## The strain along [100] under uniaxial stress at which WMoO6 (P4/n) reaches a target density

At which strain along [100] under uniaxial stress does the density of WMoO6 (P4/n) come to 5.536 g/cm³, within 0.007 g/cm³? We determine this with PBE in VASP 6.6.1. The available settings are -2.25, -1.5, -0.75 and 0 %, and no others.

Our first run uses 0 % and returns 5.491 g/cm³. The value so far is too low. Since stretching a crystal usually lowers its density, the next run moves to -1.5 %, which gives 5.558 g/cm³.

A linear estimate from the last two runs places the target near -1.01 %. We run at -0.75 %, the closest setting available, and obtain 5.523 g/cm³. The target of 5.536 g/cm³ lies between the results for -1.5 % and -0.75 %, two neighbouring settings, but neither result falls within the tolerance. The closer of the two is -0.75 %, with 5.523 g/cm³. A straight line between both results reaches the target at about -1.03 %.